Finding the biaxial strain in the (0001) plane that gives GaSe (P6_3/mmc) a chosen band gap

Our task is to find the biaxial strain in the (0001) plane that brings the band gap of GaSe (P6_3/mmc) to 0.701 eV, within 0.030 eV. Each trial is a calculation with PBE+D3(BJ), run in ABINIT. Only a fixed set of settings can be run: -0.8, 0, +0.8 and +1.6 %.

Our first run is at 0 %. It yields 0.870 eV. That is too high. One run does not show which way to go, so a second run follows at -0.8 %. It gives 1.053 eV.

The last two runs define a straight line. It meets the target at about +0.74 %, so we take the nearest setting, +0.8 %. The result is 0.687 eV. We are now within the tolerance, and the search is complete.